For Ta2Si (I4/mcm), find the biaxial strain in the (100) plane at which the volume per atom comes to 15.502 Å³ within 0.020 Å³. Each run is a calculation with LDA in the unnamed code. Runs can be done only at -1, 0, +1 and +2 %.

Run one is made at +2 % and gives 15.823 Å³. Next step: +1 %, chosen because the value is too high and stretching a crystal usually gives it more volume. This run gives 15.651 Å³. A straight line through the last two runs reaches the target at about +0.1 %. The nearest available setting is 0 %, which gives 15.493 Å³. Here the result meets the target of 15.502 Å³ within the tolerance, and the search is finished.

Each run mentioned above appears in the following table, in the order it was made.

\begin{tabular}{lr}
\hline
strain (\%) & volume per atom (Å³) \\
\hline
2 & 15.823 \\
1 & 15.651 \\
0 & 15.493 \\
\hline
\end{tabular}